The question is at which biaxial strain in its plane the band gap of Ge2SeS (single layer) reaches 1.134 eV, within 0.030 eV. Calculations with PBEsol in FLEUR are used to answer it. Structural relaxation was carried out separately, with PBE, before the present calculations. Calculations could be carried out only at the following settings: -2.4, -1.2, 0, +1.2 and +2.4 %.

At 0 %, the result was 1.284 eV.

As the value is too high and the direction is not yet known, a second point was calculated at +1.2 %. The result was 1.440 eV.

According to a linear estimate based on the last two runs, the target lies at about -1.2 %. The nearest possible setting is -1.2 %, and it gave 1.128 eV.

This result falls within the accepted tolerance around the target of 1.134 eV. No further setting was tested.

The following table lists the runs in the order of their execution.

```
strain (%)  band gap (eV)
0                   1.284
1.2                 1.440
-1.2                1.128
```